Search over 11 crystals of space group Amm2 for a Debye temperature of 1050.5 K, within 10.0 K. Method: PET-MAD-S 1.6+D3(BJ). Program: UPET. One candidate per run. Mean nearest-neighbour distance for each candidate, from earlier calculations:

| candidate | mean nearest-neighbour distance (Å) |
|---|---|
| In4SbAs3 | 2.65 |
| K4Ag2BiAs | 3.01 |
| AlGaB2N4 | 1.69 |
| NbInF8 | 1.97 |
| Al4SbAs3 | 2.48 |
| GaInAs2 | 2.50 |
| Ga4SbAs3 | 2.47 |
| CdCu4HgSn2Te8 | 2.63 |
| ScNbF8 | 1.95 |
| In4SbP3 | 2.58 |
| Al2In2SbP3 | 2.46 |

For crystals of space group Amm2, earlier results indicate that the Debye temperature is mostly lower where the mean nearest-neighbour distance is larger. The search uses this to decide which candidate to try.

Starting with K4Ag2BiAs gives a Debye temperature of 146.4 K. The result is below the target. ScNbF8 has a smaller mean nearest-neighbour distance (1.95 Å) and is tried next. It gives 419.1 K. Below the target. A smaller mean nearest-neighbour distance is needed, so AlGaB2N4 comes next, with 1.69 Å. Its result is 1054.2 K. This is the crystal searched for. The search ends.